# The volume per atom of crystals that contain scandium and the choice of a crystal

We now seek, among 14 crystals that contain scandium, a crystal with a volume per atom of 9.80 Å³, allowing 0.40 Å³. The volume per atom is obtained with SCAN in VASP 6.6.1 for one candidate after another.

Before any calculation, we have the mean atomic mass of each candidate, as listed below.

| candidate | structure | mean atomic mass (u) |
|---|---|---|
| ScV2IN2 | P-6m2 | 50.29 |
| ScF3 | ReO3 type | 25.49 |
| NaScF4 | R-3m | 23.99 |
| Sc2AlBiO6 | P-6m2 | 42.19 |
| LaScB2O6 | R-3 | 30.15 |
| Sc2GeS | R-3m | 48.65 |
| ScBN2 | P4/mmm | 20.95 |
| YSc | WC type | 66.93 |
| KScZr2O6 | Amm2 | 36.25 |
| ScAl2N3 | P3m1 | 23.49 |
| ScTiN2 | P4/mmm | 30.21 |
| MgSc2Ga2 | P4/mbm | 50.73 |
| Sc3InN4 | P-43m | 38.21 |
| Mg2ScTaO6 | Pmm2 | 37.05 |

The choice is guided by what earlier results show for crystals that contain scandium: a higher mean atomic mass usually comes with a larger volume per atom.

For ScF3, the first candidate, the calculation gives a volume per atom of 16.34 Å³.

Too high. Following the rule of thumb, we choose ScBN2, whose mean atomic mass of 20.95 u is lower, and find 9.30 Å³.

Joining the last two results by a straight line, we expect the target at a mean atomic mass of about 21.27 u. Among those left, ScAl2N3 (23.49 u) is nearest and gives 11.69 Å³.

The search therefore finishes without finding the crystal it was meant to find. From the values obtained and the rule behind the choice of candidates, one expects that crystal to have a mean atomic mass in the range from 20.95 u to 23.49 u. The candidates still untried all lie outside this range. The closest value seen so far is 9.30 Å³, obtained for ScBN2.